We determine the biaxial strain in the (010) plane at which ZrHf2TiO8 (Cmmm) has a volume per atom of 12.73 Å³. The tolerance is 0.05 Å³. Calculations use PET-OMat-S as implemented in UPET. Calculations are available only at -2.4, -1.2, 0, +1.2 and +2.4 %.

At 0 %, the first calculation yields 12.27 Å³.
The result to date is too low. The next step follows from the fact that stretching a crystal usually gives it more volume. Setting +2.4 % gives 12.75 Å³.
It matches 12.73 Å³ within the tolerance. The search ends after two runs.
By interpolation, the setting for exactly 12.73 Å³ is about +2.30 %.